Finding the biaxial strain in the (001) plane that gives WSi2 (I4/mmm) a chosen volume per atom

At which biaxial strain in the (001) plane does the volume per atom of WSi2 (I4/mmm) reach 13.23 Å³, within 0.02 Å³? This section answers the question with PBEsol calculations in VASP. You may choose only among -1.5, -1, -0.5 and 0 %, since no other settings can be run.

As a starting point, we take 0 %. The result is 13.38 Å³. We know that stretching a crystal usually gives it more volume. With the current value too high, this points to -0.5 % as the next setting, which gives 13.27 Å³. We are closer now, but not yet there. Going further in the same direction, to -1 %, yields 13.16 Å³. Since -1 % and -0.5 % are neighbours and their results bracket 13.23 Å³ without either being close enough, no setting satisfies the tolerance. We report -0.5 % as the closest, with 13.27 Å³, and note that linear interpolation gives about -0.68 % for the target.